A density of 10.7 g/cm³, within 0.3 g/cm³, is the target for a search among 11 crystals of four elements. The calculations use PBEsol in VASP, one candidate after another. The table lists the known mean atomic mass of every candidate.

| candidate | structure | mean atomic mass (u) |
|---|---|---|
| V12FeCoNi2 | Fm-3 | 52.72 |
| NbCrSi4N6 | P-3m1 | 28.44 |
| Ta3Mo3Si2C4 | P3m1 | 77.91 |
| SrHfFe2O6 | R32 | 47.38 |
| SiGeC2O8 | P1 | 21.06 |
| Ta4AlInC2 | P-6m2 | 111.20 |
| Ta2NbPN2 | Pm | 85.63 |
| CaMgGe2O6 | R-3 | 30.56 |
| Mg2Cd2TeS3 | Pmmm | 62.15 |
| MgZr2ZnO6 | Cm | 36.81 |
| TiCoRhRu | Pmmm | 77.69 |

The search is guided by a trend seen in earlier results for crystals of four elements: where the mean atomic mass is higher, the density is mostly higher as well.

1. The search starts with V12FeCoNi2, which gives 7.2 g/cm³.
2. Since the value lies below the target, Ta3Mo3Si2C4 is chosen next for its higher mean atomic mass of 77.91 u. It yields 10.6 g/cm³.

The result lies within the tolerance, so this crystal is the one sought. The search took two runs.